The question is at which pressure the lattice parameter a of SnSeS (P3m1) reaches 3.7175 Å, within 0.0007 Å. Calculations with LDA in CP2K 2026.2 answer it. The permitted settings are 0, 0.5, 1 and 1.5 GPa. Runs at other settings are not possible.

Run one is at 0 GPa. It gives 3.7220 Å.

The result up to now is too high. The relevant fact is that pressure usually shortens the lattice parameters. This points toward 0.5 GPa. At 0.5 GPa the value is 3.7171 Å. The target is met at 0.5 GPa. The value there is 3.7171 Å. The search used two runs.